The aim was to find the strain along [010] under uniaxial stress at which the volume per atom of Al2Ru (Fddd) came to 13.96 Å³, within 0.02 Å³. The runs used HSE06 in the unnamed code. Only a fixed set of settings was available for the simulations: 0, +1.2, +2.4 and +3.6 %.

The search began at 0 %, which gave 13.63 Å³. With the current value too low, the search drew on a basic fact: stretching a crystal usually gives it more volume. Following it, the next run was made at +2.4 % and gave 13.84 Å³.

Fitting a straight line to the last two runs gave an estimate of about +3.8 %. The closest available setting was +3.6 %, and it yielded 13.95 Å³. This result fell within the tolerance, so no further runs were needed. In all, the search took three runs.